Finding a crystal with a set minimum direct gap among crystals of two elements

Among 11 crystals of two elements, I am looking for one with a minimum direct gap of 7.76 eV, within 0.20 eV. I calculate the minimum direct gap one candidate at a time with PBEsol in GPAW. The crystal structures used here had already been relaxed with LDA before I ran these calculations.

The candidates are listed below with their known values of mean atomic mass.

```
candidate           mean atomic mass (u)
TiO2 (fluorite)                       27
GeO2 (P6_222)                         35
SiO2 (P4_32_12)                       20
GeO2 (P3_221)                         35
CaF2 (fluorite)                       26
FeS2 (Pnnm)                           40
GaSb (zinc blende)                    96
HfO2 (fluorite)                       70
ScN (P6_3/mmc)                        29
SiGe3 (C2/m)                          61
ZrO2 (fluorite)                       41
```

Earlier results for crystals of two elements show that those with a higher mean atomic mass mostly have a smaller minimum direct gap, and I used this to guide my choice. I started with FeS2. Its minimum direct gap comes out as 1.29 eV. The value is too low. So the next pick is CaF2, whose mean atomic mass is lower, at 26 u. It gives 7.81 eV. This crystal meets the target of 7.76 eV, and I stopped the search here.